For TiAl (P4/mmm) I wanted the pressure at which the density reaches 3.82 g/cm³, within 0.01 g/cm³. I searched for it with PBE calculations in CP2K. The settings are limited to 0, 3, 6 and 9 GPa, so any run has to use one of them.

The first run, at 6 GPa, gave 4.02 g/cm³. The current value is too high. Pressure raises the density, so I chose 3 GPa as the next setting. It gave 3.93 g/cm³. Drawing a straight line through the last two results, I expected the target near -0.7 GPa. The closest setting I could use was 0 GPa, which gave 3.83 g/cm³. Since this lies within the tolerance, no further runs were needed. The search took three runs in total.